Here is the question. At which pressure does the lattice parameter b of Al2CoNi (P2_1) reach 4.56 Å, within 0.01 Å? We answer it with r2SCAN calculations in the unnamed code. The catch is that runs exist for 0, 3, 6 and 9 GPa and for nothing in between.

The search begins at 6 GPa, which gives 4.51 Å. Right now we are too low. From physics, pressure usually shortens the lattice parameters. So the next run should use 3 GPa. That run gives 4.53 Å. The last two runs define a straight line. That line reaches the target around -1.5 GPa. So we go to 0 GPa, which gives 4.56 Å. That is close enough to the target. The search took three runs.